How we picked a crystal by its volume per atom from crystals that contain chlorine

The search ran over 12 crystals that contain chlorine, looking for a volume per atom of 24.18 Å³ within 0.70 Å³. Candidates were calculated one after another with PBE in GPAW.

The mean atomic mass of every candidate was already known and was listed as follows.

```
candidate   structure  mean atomic mass (u)
Na2AuBr2Cl       P3m1                  73.0
CsSrI2Cl           Pm                 102.0
Cs2GePbCl6     P4/mmm                  75.8
MnH4Cl2O2        C2/m                  18.0
RbClO3            R3m                  33.8
RbK2ScCl6       Fm-3m                  42.1
KBa2PCl2        P-6m2                  69.3
KClO3            Pnma                  24.5
Cs2SnCl6        Fm-3m                  66.4
Cs2SnICl5        I4mm                  76.5
KNa2SbCl6        P4/m                  42.0
Na6MnCl8        Fm-3m                  31.8
```

For crystals that contain chlorine, earlier results suggested that when the mean atomic mass was higher, the volume per atom was mostly larger too. That steered the choice.

We started with KBa2PCl2, which gave 35.32 Å³. The value was too high. Next came KNa2SbCl6, a crystal with a lower mean atomic mass (42.0 u), and it gave 31.97 Å³. Since the result was above the target, we moved to a lower mean atomic mass and took MnH4Cl2O2 (18.0 u), which gave 14.21 Å³. We drew a straight line through the last two points, which hit the target at a mean atomic mass of about 31.5 u. The closest remaining candidate was Na6MnCl8 (31.8 u), and it came out at 24.06 Å³. This was the crystal we wanted, so we stopped there.